Candidates: 12 crystals of space group I4/mmm that contain gallium. Wanted: an elastic constant C12 of 111.7 GPa, tolerance 4.0 GPa. The elastic constant C12 is computed candidate by candidate with PBEsol in the unnamed plane-wave code.

The formation energy of each candidate is known from earlier calculations. The table below lists them.

| candidate | formation energy (eV/atom) |
|---|---|
| GaCu2 | -0.0899 |
| Ga3InN4 | -0.0060 |
| TaGa3 | -0.2291 |
| Sc2Ga2As3N | -0.6539 |
| Sc2GaC2 | -0.4268 |
| Sc2Ga4FeGe2 | -0.5226 |
| GaNi7P2 | -0.5089 |
| Ti2GaCu | -0.3318 |
| V2Ga | -0.2314 |
| YSc2GaN4 | -1.4159 |
| Ba3Ga2O6 | -2.3974 |
| Cr2Ga | -0.0617 |

Earlier results for crystals of space group I4/mmm that contain gallium show a trend. Those with a higher formation energy mostly have a higher elastic constant C12. This guides the choice of the next candidate.

First: GaCu2. Result: 139.7 GPa. The value is too high, so the search moves to a lower formation energy. Sc2Ga4FeGe2 has -0.5226 eV/atom, and its result is 47.5 GPa. A straight line through the last two results puts the target at a formation energy of about -0.2213 eV/atom. TaGa3 comes nearest among those left, at -0.2291 eV/atom. It gives 113.9 GPa. This is the crystal the search was for. The search ends.